At which pressure does the maximum zone-centre phonon frequency without LO shift of ThRh2 (P6_3/mmc) reach 160 cm⁻¹, within 1 cm⁻¹? We answered this with calculations using r2SCAN in the unnamed plane-wave code. Calculations are available only at 0, 1.5, 3, 4.5 and 6 GPa, so the answer is limited to these settings.

The search began at 0 GPa, where the value is 146 cm⁻¹. With the first run at an extreme setting giving too low a value, there was only one way to go, and 3 GPa was run next, giving 153 cm⁻¹.

By a linear estimate from the last two results the target lies near 6.0 GPa, so the next run was at 6 GPa, the closest available, giving 160 cm⁻¹. The target, 160 cm⁻¹, is thus reached within the tolerance after three runs, and the search ends.